Among 15 crystals of space group Cm, we look for a band gap of 1.79 eV within 0.20 eV, computing each candidate with r2SCAN in GPAW. We take the crystal structures as relaxed with PBEsol and do not relax them again.

We start from the mean atomic mass, which is known for all candidates:

```
candidate,mean atomic mass (u)
Sc2GaInO6,37.0
TlGeI2Br,122.1
ScNbGe2Te8,108.7
Al5GaAs4P2,47.2
Ga3In3As5P,79.9
Ga2In2SbAs3,89.5
Ba2AlGaSi2H2,53.7
Li3AlGaInO6,27.4
Al6GaInAs2P6,42.6
GeSn3Te2Se2,105.2
Al2PN,24.7
YSc3InN5,40.9
KPH2SO3,19.0
Ga3InAs2P2,67.0
Si5GeSnC5,32.7
```

Among crystals of space group Cm, a higher mean atomic mass has mostly gone together with a smaller band gap in earlier results, and the search makes use of this.

Candidate one is Ga3In3As5P, which yields 0.21 eV. To raise the result, we pick Al5GaAs4P2, whose mean atomic mass is lower at 47.2 u. The calculation gives 1.79 eV. With its value inside the tolerance around the target of 1.79 eV, this crystal completes the search after two runs.